### Search over biaxial strain in the (0001) plane for a chosen in-plane stress of Fe3RuSi4 (R3)

I want the biaxial strain in the (0001) plane that brings the in-plane stress of Fe3RuSi4 (R3) to -4.507 GPa, within 0.400 GPa, and I find it through PET-OMat-S calculations in UPET 0.3.1. Only the following settings can be used for a run: -1, -0.5, +0.5 and +1 %.

The run at -0.5 % comes first and gives -2.143 GPa.

So far the result has been too high. More stretching needs more tensile stress, which is why I chose -1 % for the next run. The result was -4.343 GPa.

The search is complete after two runs, as the result falls within the tolerance.